### Selection among crystals that contain zinc by band gap

Which of 9 crystals that contain zinc has a band gap of 0.687 eV, within 0.070 eV? The band gap is calculated with optB88-vdW in CP2K, one candidate at a time. All calculations used structures previously relaxed with PBEsol.

The following table gives the known mean atomic mass of every candidate.

| candidate | mean atomic mass (u) |
|---|---|
| ZnCdO2 (P3m1) | 52.45 |
| ZnF2 (rutile) | 34.46 |
| Zn2Cd3Hg5Te10 (P1) | 137.35 |
| Mg3Zn5SeS7 (P3m1) | 43.95 |
| Mg2Zn3Se2S3 (R3m) | 49.89 |
| Ti3TaZn2Si2 (C2/m) | 63.94 |
| ZnCd2Te3 (Imm2) | 112.17 |
| Mg2ZnHgS4 (P4mm) | 55.35 |
| Zn5TeSe2S2 (Imm2) | 67.66 |

For crystals that contain zinc, earlier results suggest that a higher mean atomic mass usually comes with a smaller band gap, so the choice follows that trend. The first candidate is Mg2Zn3Se2S3. Its band gap comes out as 1.851 eV. The result is above the target. The next candidate should have a higher mean atomic mass, and Zn5TeSe2S2 (mean atomic mass 67.66 u) gives 1.082 eV. Since the value exceeds the target, we turn to a crystal with a higher mean atomic mass, ZnCd2Te3 (112.17 u). Its result is 0.892 eV. This is too high, so a crystal with a higher mean atomic mass is taken next: Zn2Cd3Hg5Te10, with 137.35 u. It gives 0.000 eV. In all, four runs were made, with 0.687 eV as the aim. The results and the guiding rule narrow the mean atomic mass of the wanted crystal to the range from 112.17 u to 137.35 u. No candidate still untried lies in this range, so the search closes without a match. The best result was ZnCd2Te3's, at 0.892 eV.